We search for the biaxial strain in the (10-10) plane that brings the mean nearest-neighbour distance of SiC (wurtzite) to 1.897 Å within 0.001 Å, using PET-OMAD-S in UPET. The available runs cover 0, +1.5, +3 and +4.5 % and no settings in between.

Starting at 0 %, the result is 1.884 Å. The current result is too low, and stretching a crystal usually moves its atoms apart. The search therefore tries +3 % next and obtains 1.894 Å.

A linear estimate from the last two results points to roughly +3.9 %, so the next run goes to +4.5 %, the closest available setting, and returns 1.898 Å. The result lies within the tolerance, which ends the search after three runs.

The table below lists every run described above, in the order we made them.

```
strain (%),mean nearest-neighbour distance (Å)
0,1.884
3,1.894
4.5,1.898
```